Setting biaxial strain in the (10-10) plane so that InGaZnO4 (R3m) has the wanted in-plane stress

This search concerns InGaZnO4 (R3m): which biaxial strain in the (10-10) plane gives an in-plane stress of 1.2 GPa, within 0.2 GPa? Each run is a PBEsol calculation in Quantum ESPRESSO. The settings available for the runs are -1, -0.5, +0.5 and +1 %, and no others.

At +1 %, the first result is 2.3 GPa.
The current value is too high. From physics, more stretching needs more tensile stress. That points us to −0.5 %, and the run gives −1.2 GPa.
From the last two runs, a linear estimate points to +0.53 %. Rounding to the nearest available setting, we run at +0.5 % and obtain 1.2 GPa.
That is within the tolerance, and the search ends after three runs.